## What share of As replaced by P gives AlAs (zinc blende) the density we want?

We want the share of As replaced by P at which AlAs (zinc blende) has a density of 2.94 g/cm³, to within 0.07 g/cm³, and we find it with LDA calculations in SIESTA. Only 0, 25, 50, 75 and 100 % are available as settings for the runs.

To begin with, a run at 25 % gives 3.44 g/cm³. It is too high so far, but one run alone cannot tell us which way to move. A second run at 50 % gives 3.11 g/cm³.

The step was in the right direction but too short, so we go on to 75 % and get 2.76 g/cm³. The target of 2.94 g/cm³ turns out to lie in a gap between two neighbouring settings, 50 % and 75 %. Neither result is within the tolerance, so no setting qualifies. The closer one is 50 %, with 3.11 g/cm³, and a straight-line estimate between them places the target at about 62 %.